To find the shear strain between [100] and [001] at which RuO2 (rutile) has a refractive index at 589 nm of 0.726 (within 0.006), I ran a series of PBEsol calculations with VASP 6.6.1. Runs are only possible at 0, +2.25, +4.5 and +6.75 %, so the answer has to come from one of those settings.

Starting at 0 %, the calculation yields 0.687. The first run used the setting at the very end of the range, and its result was too low, so the search continued with the settings on the only side left, beginning with +2.25 %. It gave 0.698. A straight line through the last two runs reaches the target at about +8.0 %. The nearest available setting is +6.75 %, which gives 0.802. Drawing a straight line through the two most recent points puts the target near +3.5 %, so the next run is at +4.5 %, the closest setting available, and it yields 0.729. That meets the target within the tolerance, so we can stop here.

Putting the runs together in the order they were made gives the following table.

```
strain (%)  refractive index at 589 nm
0                                0.687
2.25                             0.698
6.75                             0.802
4.5                              0.729
```